# Tuning the mean nearest-neighbour distance of SrS (rock salt) by pressure

Aim of this experiment: find the pressure that brings the mean nearest-neighbour distance of SrS (rock salt) to 2.9542 Å (tolerance 0.0030 Å). Method: PBEsol, as implemented in VASP 6.6.1. No settings other than 0, 1, 2, 3 and 4 GPa can be used for a run.

The starting point is 0 GPa, with a result of 2.9882 Å. Known from physics: pressure usually brings the atoms closer together. With the current value too high, the search moves to 1 GPa and obtains 2.9703 Å. The last two runs, joined by a straight line, point to roughly 1.9 GPa. At 2 GPa, the nearest setting available, the result is 2.9538 Å. That is close enough to the target, and no further run is needed.

Below, the runs described in this section are listed in the order in which they were done.

| pressure (GPa) | mean nearest-neighbour distance (Å) |
|---|---|
| 0 | 2.9882 |
| 1 | 2.9703 |
| 2 | 2.9538 |